The question is which of 12 crystals of three elements has a density of 6.43 g/cm³, to within 0.30 g/cm³. The density is calculated for one candidate at a time with VASP at the r2SCAN+rVV10 level. The following table lists the known mean atomic mass of all candidates.

```
candidate         structure  mean atomic mass (u)
In2BiSb3              P-6m2                   134
In4Se3S                P3m1                    91
ZrZnAg2             Heusler                    93
HfPI                   P3m1                   112
Mo2Si3Ge               Amm2                    58
ZrPtSe4               P-3m1                   100
TaTeF2               P4/mmm                    87
MgBeC4                 Cmmm                    14
Sb4SeS                P-3m1                   100
SrSnO3     cubic perovskite                    51
Al3P2N                 P3m1                    26
InAu2Pd              P4/mmm                   154
```

Which candidate to try is decided with reference to crystals of three elements, for which earlier work shows that a higher mean atomic mass is mostly accompanied by a higher density. For MgBeC4, the first crystal calculated, the density is 2.02 g/cm³. To raise the result, a candidate with a higher mean atomic mass is needed, and Mo2Si3Ge (58 u) is calculated next, giving 7.02 g/cm³. A straight line through the last two results puts the target at a mean atomic mass of about 53 u. Of the remaining candidates, SrSnO3 comes nearest (51 u), and it gives 6.34 g/cm³. This is the crystal that was sought, and the search ends after three runs.